Which shear strain between [001] and [110] brings GaP (zinc blende) to the desired mean nearest-neighbour distance

I looked for the shear strain between [001] and [110] at which GaP (zinc blende) has a mean nearest-neighbour distance of 2.3362 Å, allowing 0.0010 Å either way, using r2SCAN+D3(BJ) in the unnamed code. Only the settings 0, +1.5, +3 and +4.5 % can be run, and no values in between.

At 0 %, the first calculation gave 2.3500 Å. With the extreme setting of the first run giving too high a result, every remaining candidate lay on a single side of it. Of these, +1.5 % was tried next, and the calculation returned 2.3428 Å.

A linear estimate from the last two runs places the target at about +2.9 %. I ran the nearest available setting, +3 %, and obtained 2.3357 Å. With this result the target is met within the tolerance, after three runs.